# Zn4TeSe2S (Pmm2): adjusting pressure to obtain a required volume per atom

For Zn4TeSe2S (Pmm2), the question is which pressure yields a volume per atom of 22.820 Å³, within 0.070 Å³. The answer is sought through WC calculations performed with SIESTA 5.4.2. Only the settings 0, 1, 2 and 4 GPa are accessible to the calculations.

Starting at 1 GPa, the value obtained is 23.018 Å³. At this stage the result is too high. It is known that pressure lowers the volume per atom. The search therefore moves to 4 GPa, where the value is 22.119 Å³. A linear estimate from the last two results places the target near 1.7 GPa. At 2 GPa, the closest setting available, the value is 22.688 Å³. The search ends without a suitable setting. Settings 1 GPa and 2 GPa are adjacent and bracket the target of 22.820 Å³, but both results fall outside the tolerance. Of the two, 2 GPa comes closest, at 22.688 Å³. A straight line between them would meet the target near 1.6 GPa.